We search among 13 crystals of space group P3m1 for a crystal with a volume per atom of 18.32 Å³, within 0.50 Å³. We calculate the volume per atom for one candidate at a time with vdW-DF-cx in SIESTA 5.4.2.

We list the known mean atomic mass of the candidates below.

| candidate | mean atomic mass (u) |
|---|---|
| CdHgSeS | 106.0 |
| GaInN2 | 53.1 |
| SnSeS | 76.6 |
| W4Te3S5 | 106.5 |
| HfSi3Ge2C2 | 54.0 |
| AlGa2N3 | 34.7 |
| PtMoTeSe3 | 109.3 |
| Al3AsPN | 33.5 |
| Mg2ZnCdO4 | 36.3 |
| Li2SnPbS5 | 55.6 |
| Mo2SeS3 | 61.2 |
| Ga2InN3 | 49.4 |
| TiTa2Sn2Se10 | 95.8 |

Earlier results for crystals of space group P3m1 show that those with a higher mean atomic mass mostly have a larger volume per atom, and this guides the choice of candidates.

We start with Mg2ZnCdO4 and obtain a volume per atom of 13.25 Å³.

To bring the value up, we move to Mo2SeS3, which has a higher mean atomic mass (61.2 u). Its result is 18.28 Å³.

With this result inside the tolerance, the search identifies this crystal and concludes after two runs.